For 13 crystals of space group R-3m that contain nickel, the task is to find one whose Young's modulus equals 200.36 GPa within 4.00 GPa, by calculating the Young's modulus of single candidates in MACE with MACE-MPA-0. Values of volume per atom from earlier calculations are given for all candidates in the following table.

```json
[
  {"candidate": "Co3Ni2Si10", "volume per atom (Å³)": 13.144},
  {"candidate": "Al4NiRhMo2", "volume per atom (Å³)": 13.833},
  {"candidate": "Sc2Ni3S2", "volume per atom (Å³)": 15.110},
  {"candidate": "Zr2V3Ni", "volume per atom (Å³)": 16.067},
  {"candidate": "Fe4Ni", "volume per atom (Å³)": 11.782},
  {"candidate": "Co2Ni3O5", "volume per atom (Å³)": 9.852},
  {"candidate": "Fe2Ni2Pt", "volume per atom (Å³)": 12.718},
  {"candidate": "Co4NiSi10", "volume per atom (Å³)": 13.036},
  {"candidate": "ScMnIn2Ni4", "volume per atom (Å³)": 14.780},
  {"candidate": "Ni4CuAuSn2", "volume per atom (Å³)": 14.102},
  {"candidate": "VNiSi4", "volume per atom (Å³)": 14.125},
  {"candidate": "Mn2GaTlNi4", "volume per atom (Å³)": 13.473},
  {"candidate": "NiAgPt2", "volume per atom (Å³)": 15.000}
]
```

For crystals of space group R-3m that contain nickel, earlier results indicate that the Young's modulus is mostly lower where the volume per atom is larger. The candidates are chosen on this basis. Starting with VNiSi4, a value of 146.26 GPa was obtained. Being below the target, the result points to a smaller volume per atom. For Fe2Ni2Pt (volume per atom 12.718 Å³), the calculation gave 179.38 GPa. A straight line through the last two results put the target at a volume per atom of about 11.827 Å³. Of the remaining candidates, Fe4Ni came nearest (11.782 Å³) and gave 199.90 GPa. The target is met by Fe4Ni, at 199.90 GPa. The search required three runs.